# Searching crystals that contain indium for a wanted Young's modulus

Goal: find a crystal among 8 crystals that contain indium with a Young's modulus of 128.14 GPa ± 3.00 GPa. Each candidate gets its own PBE run in CP2K.

We already have the volume per atom for all candidates from earlier calculations:

| candidate | volume per atom (Å³) |
|---|---|
| InP (NiAs type) | 21.8 |
| Al2GaInSb2As2 (Fmm2) | 28.3 |
| LuGa2InO6 (P-3m1) | 12.3 |
| GaIn2AsP2 (Imm2) | 25.7 |
| SrIn2Si2 (I4/mmm) | 25.2 |
| InAlSb2 (P3m1) | 33.4 |
| ScInN2 (P3m1) | 15.4 |
| In2TeSe (P4/mmm) | 28.8 |

Guide for the choice: in earlier results for crystals that contain indium, those with a larger volume per atom mostly have a lower Young's modulus.

Candidate 1 is GaIn2AsP2, with a Young's modulus of 85.67 GPa. That's too low, so next is a crystal with a smaller volume per atom: InP, at 21.8 Å³. It gives 61.43 GPa. With InP, the result moved off target despite its volume per atom. The search goes on. With the value below the target, LuGa2InO6 is chosen for its smaller volume per atom of 12.3 Å³. Its result is 193.08 GPa. The last two results, joined by a straight line, point to a volume per atom of about 17.0 Å³. Among the candidates left, ScInN2 is nearest, with 15.4 Å³, and gives 128.64 GPa. This crystal fits the target of 128.14 GPa. The search ends here.